The pressure is sought at which Al (P6_3/mmc) has a volume per atom of 15.52 Å³ within 0.05 Å³. Each run is an MEAM calculation in LAMMPS. The accessible settings are limited to 0, 1.5, 3 and 6 GPa.

Starting at 1.5 GPa gives 16.30 Å³.

So far the value is too high, and pressure lowers the volume per atom. This points to 3 GPa, which gives 16.02 Å³.

A linear estimate from the last two runs puts the target near 5.7 GPa. The closest setting available is 6 GPa, which gives 15.54 Å³.

This meets the target within the tolerance, and no further runs are needed.